### Locating the biaxial strain in the (001) plane at which Pd2Se3S (P2_1) attains a prescribed volume per atom

Calculations with rev-vdW-DF2 in VASP are used to determine the biaxial strain in the (001) plane at which Pd2Se3S (P2_1) attains a volume per atom of 20.83 Å³, to within 0.02 Å³. The search is confined to the settings -1.5, -0.75, 0, +0.75 and +1.5 %, since these are the only ones at which a run can be made.

Starting at 0 %, one obtains 20.62 Å³. The value so far lies below the target, but one run alone does not reveal the direction in which to move, so a second is made at +1.5 %, giving 20.39 Å³. A linear estimate from the last two results places the target at about -1.37 %, so the next run is made at -1.5 %, the closest setting available, and gives 20.84 Å³. The result falls within the tolerance of the target, and the search is complete after three runs.